# Searching over biaxial strain in the (0001) plane for a target minimum direct gap in YGa2InO6 (P-3m1)

The aim here is to find the biaxial strain in the (0001) plane that gives YGa2InO6 (P-3m1) a minimum direct gap of 2.17 eV, within 0.01 eV. I ran the calculations with PBEsol in Quantum ESPRESSO. The settings are limited to -3, -1.5, 0, +1.5 and +3 %, so any run has to use one of them.

My first run was at 0 %. It gave 2.23 eV. The value is too high, and one run alone does not show the direction. A second run at +3 % gave 2.16 eV. Since this lies within the tolerance, no further runs were needed. The search took two runs in total. Interpolating between the runs, I estimate that exactly 2.17 eV would be reached at about +2.57 %.